Which pressure sets the density of LuNbO4 (P-4m2) to a given value

Target: density of LuNbO4 (P-4m2) equal to 8.966 g/cm³ within 0.040 g/cm³, varying pressure. Method PET-MAD-S 1.6+D3(BJ), code UPET. Only 0, 5, 15 and 20 GPa can be run, and nothing in between.

Starting at 0 GPa gives 8.408 g/cm³.

The last value is too low, and pressure raises the density. The next setting is therefore 15 GPa, with a result of 8.988 g/cm³.

The target was 8.966 g/cm³, and this result is within the tolerance, which ends the search.